## Selecting from films with (11-20) faces by electron affinity

The task is to find, among 14 films with (11-20) faces, a crystal with an electron affinity of 3.949 eV within 0.040 eV. We use HSE06 in VASP 6.6.1 and treat the candidates one by one. The crystal structures used here come from an earlier relaxation with PBEsol.

Earlier calculations give the band gap of each candidate, as the following table lists.

```
candidate         crystal structure             film  band gap (eV)
Mg3P2(11-20)                  P-3m1           12.4 Å           1.62
ZnS(11-20)                      R3m            7.6 Å           3.92
ScAlN2(11-20)                  P3m1            6.7 Å           3.24
Ga4InP5(11-20)                  R3m            3.9 Å           2.53
Al2AsP(11-20)                   R3m            5.9 Å           0.94
Ge3TeSeS(11-20)                P3m1            4.0 Å           1.49
Al3Sb2As(11-20)                P3m1            4.2 Å           2.23
BaTiSe3(11-20)                 P3m1            4.5 Å           2.55
Sn2PbSe3(11-20)               P-3m1            4.2 Å           1.76
Al2GaSb3(11-20)                P3m1            8.7 Å           1.25
SiGe3(11-20)                   P3m1  9.9 Å, H-capped           1.80
Zn3CdHgS5(11-20)                R3m            7.8 Å           2.72
CdPb3S4(11-20)                 R-3m            8.2 Å           2.20
TiSiC2(11-20)                  P3m1            6.5 Å           1.67
```

The choice of the next candidate follows a trend seen in earlier results for films with (11-20) faces: a larger band gap mostly comes with a smaller electron affinity.

For Mg3P2(11-20), our first candidate, the calculation yields 3.060 eV. The value lies below the target. We therefore choose Al2AsP(11-20), with a smaller band gap of 0.94 eV, and obtain 4.970 eV. From a linear estimate through the last two points, the target requires a band gap near 1.30 eV. The nearest remaining candidate is Al2GaSb3(11-20), at 1.25 eV, which gives 3.929 eV. This is the crystal the search looks for, and the search ends after three runs.